The aim is to find which of 14 lead-doped crystals has a substitution energy of 5.685 eV, to within 0.300 eV. The substitution energy is calculated for one candidate at a time with PET-OMat-S in UPET.

The change in volume per atom of each candidate is known from earlier calculations and is listed below.

| candidate | crystal structure | defect | change in volume (%) |
|---|---|---|---|
| Al2GaInP4 | P-42m | Pb-doped, cell of 32 atoms | 0.69 |
| VCu3Se4 | P-43m | Pb-doped, cell of 32 atoms | 7.39 |
| AlGaIn3Sb5 | R3m | Pb-doped, cell of 40 atoms | 0.86 |
| NaBiTe2 | R-3m | Pb-doped, cell of 28 atoms | -0.06 |
| Al7GaN8 | Cmmm | Pb-doped, cell of 32 atoms | 5.37 |
| GaIn3P4 | Pmm2 | Pb-doped, +1.5% biaxial strain in the (001) plane, cell of 32 atoms | 0.67 |
| Al | P6_3/mmc | Pb-doped, cell of 36 atoms | 3.60 |
| ScAlMgO4 | R3m | Pb-doped, cell of 28 atoms | 6.22 |
| GaP | wurtzite | Pb-doped, cell of 36 atoms | 2.04 |
| Ga3AlN4 | P-43m | Pb-doped, cell of 32 atoms | 3.70 |
| AlBSb2 | R3m | Pb-doped, cell of 28 atoms | 2.49 |
| ScAl3N4 | Pmm2 | Pb-doped, cell of 32 atoms | 3.40 |
| Ga2SbP | P3m1 | Pb-doped, cell of 36 atoms | 2.28 |
| Ti6CN5 | Cmmm | Pb-doped, cell of 24 atoms | 6.68 |

Among lead-doped crystals, a larger change in volume per atom has mostly gone with a higher substitution energy in earlier results. This trend is used to choose which candidate to try.

The search starts with Pb-doped GaIn3P4, which gives 1.262 eV. The result lies below the target. The next choice, Pb-doped Ga3AlN4, has a larger change in volume per atom of 3.70 % and gives 5.605 eV. This crystal is therefore the one being looked for.